**Crystals that contain cerium screened by volume per atom**

Out of 11 crystals that contain cerium, one with a volume per atom of 23.1 Å³ is sought, within 0.5 Å³. Each candidate is calculated in turn with SevenNet-0 in SevenNet 0.13.0. The mean atomic mass of every candidate is known beforehand:

| candidate | structure | mean atomic mass (u) |
|---|---|---|
| CeS | rock salt | 86 |
| Ce2ZrCoO6 | Fm-3m | 53 |
| Ce2SiSnO8 | I-4m2 | 46 |
| Ce2ZrNiO6 | Fm-3m | 53 |
| CeCdPd | P-62m | 120 |
| CeRu2Si2 | I4/mmm | 80 |
| CeSnO4 | C2/c | 54 |
| CeGeO4 | I4_1/a | 46 |
| CeTeO | half-Heusler | 95 |
| Rb3CeF6 | Fm-3m | 51 |
| Ce2SO2 | P-3m1 | 69 |

In crystals that contain cerium, as earlier results show, the volume per atom mostly rises with the mean atomic mass: a higher mean atomic mass goes with a larger volume per atom. This guides the search.

1. The first candidate is Ce2SO2. Its volume per atom comes out as 18.3 Å³.
2. That is too low, so the next candidate has a higher mean atomic mass: CeTeO, with 95 u. It gives 25.1 Å³.
3. A straight line through the last two results reaches the target at a mean atomic mass near 87 u. Next is CeS, closest at 86 u, which gives 23.0 Å³.

This crystal is the one that was looked for, and the search ends after three runs.